At what biaxial strain in the (100) plane would the volume per atom of HfSnP2I2 (Pm) reach 27.103 Å³, within 0.060 Å³? Calculations with PBE+D3(BJ) in VASP 6.6.1 were used to find out. Only a fixed set of settings was available for the simulations: -3, -2, -1 and 0 %.

Starting at −3 %, the calculation returned 26.697 Å³.

With the current value too low, the search drew on a basic fact: stretching a crystal usually gives it more volume. Following it, the next run was made at −2 % and gave 26.968 Å³.

Since the last step had not gone far enough, a run at −1 % followed. It gave 27.288 Å³.

The search ended without a match. Between −2 % and −1 %, adjacent in the list of settings, the result passed through 27.103 Å³, but neither run was close enough. The nearer result belonged to −2 %, at 26.968 Å³. Drawing a straight line between the two suggested the target would be reached at roughly −1.6 %.